Objective: find the biaxial strain in the (11-20) plane at which the volume per atom of Al2GaIn3N6 (P3m1) reaches 13.934 Å³, within 0.040 Å³. Method: PET-OMat-S calculations in UPET. Only the settings -2.4, -1.2, 0, +1.2 and +2.4 % can be run.

Run 1 at 0 %: 13.469 Å³. Stretching a crystal usually gives it more volume. With the value too low, this points to +1.2 % as the next setting. Result: 13.684 Å³. A straight line through the last two runs reaches the target at about +2.6 %. The nearest available setting is +2.4 %, which gives 13.913 Å³. This satisfies the tolerance, so no further runs are needed. Total: three runs.